Here we search for a minimum direct gap of 2.29 eV, within 0.10 eV, among 12 crystals of space group P-3m1. Candidates are calculated one at a time with HSE06 in the unnamed plane-wave code. Earlier calculations give the formation energy of each candidate, listed in the table below.

\begin{tabular}{lr}
\hline
candidate & formation energy (eV/atom) \\
\hline
SrPbO2 & -1.693 \\
Y2Se3 & -2.014 \\
Y2S3 & -2.238 \\
Y2O3 & -3.670 \\
CdPb2SeS2 & -0.579 \\
CaCu2Se2 & -1.038 \\
Ba3Zr2PbO9 & -2.847 \\
MgPb2S3 & -0.847 \\
Ba2MgS3 & -1.944 \\
MgZn2P2 & -0.470 \\
Ca2SF2 & -3.344 \\
MgZn2N2 & -0.201 \\
\hline
\end{tabular}

For crystals of space group P-3m1, a higher formation energy mostly goes with a smaller minimum direct gap, according to earlier results. This helps us decide which candidate to try.

1. Our first run is for MgZn2N2, which gives 1.46 eV.
2. That is too low, so the next candidate should have a lower formation energy: MgPb2S3, with −0.847 eV/atom. It gives 1.38 eV.
3. MgPb2S3 does not follow the rule of thumb and moves us away from the target. The formation energy is only a rough guide, so we carry on. We need a higher result, which points to a lower formation energy. SrPbO2, with −1.693 eV/atom, gives 1.62 eV.
4. Since we are below the target, we move to a lower formation energy and try Y2Se3, with a formation energy of −2.014 eV/atom. This gives 2.30 eV.

We are within the tolerance now, so the search stops here with this crystal after four runs.